## Screening of crystals of space group P2 by maximum zone-centre phonon frequency without LO shift

The task is to find a crystal with a maximum zone-centre phonon frequency without LO shift of 772.0 cm⁻¹, within 30.0 cm⁻¹, among 8 crystals of space group P2. Calculations run one by one with SevenNet-l3i5+D3(BJ) in SevenNet.

Earlier calculations give the mean nearest-neighbour distance for every candidate. These values are listed here.

```
candidate  mean nearest-neighbour distance (Å)
YScTa2O8                                1.9737
ZrHfI4Cl4                               2.5676
ScTaCl8                                 2.3442
ScNbCl8                                 2.3573
ScVCl8                                  2.2896
SnSiO4                                  1.7261
TiSiO4                                  1.6822
VSbBr8                                  2.4888
```

Earlier results for crystals of space group P2 show a trend. Those with a larger mean nearest-neighbour distance mostly have a lower maximum zone-centre phonon frequency without LO shift. This guides the choice of the next candidate.

Candidate 1 is ScTaCl8. The calculated maximum zone-centre phonon frequency without LO shift is 405.9 cm⁻¹. Too low. So the next pick has a smaller mean nearest-neighbour distance. YScTa2O8, with 1.9737 Å, gives 804.8 cm⁻¹. The result is above the target. ScVCl8 has a larger mean nearest-neighbour distance (2.2896 Å) and is tried next. It gives 410.5 cm⁻¹. Search ended without a match. From the results so far and the search rule, the wanted crystal should have a mean nearest-neighbour distance between 1.9737 Å and 2.2896 Å. No untried candidate has a mean nearest-neighbour distance in that range. Closest result: YScTa2O8, at 804.8 cm⁻¹.